## Finding the biaxial strain in its plane that gives BN (single layer) a chosen band gap

This search uses r2SCAN in GPAW 26.7.0 to find the biaxial strain in its plane at which BN (single layer) reaches a band gap of 5.255 eV within 0.005 eV. The calculations can only be run at the following settings: -1.5, -0.75, 0, +0.75 and +1.5 %.

The first run, at 0 %, gives 5.236 eV. The value is below the target. With only one point we cannot yet say in which direction to move, so we try -1.5 % next and get 5.185 eV. Assuming the result changes linearly through the last two runs, the target lies at about +0.56 %. Using the nearest possible setting, +0.75 %, we obtain 5.256 eV. The value is within the tolerance, which completes the search after three runs.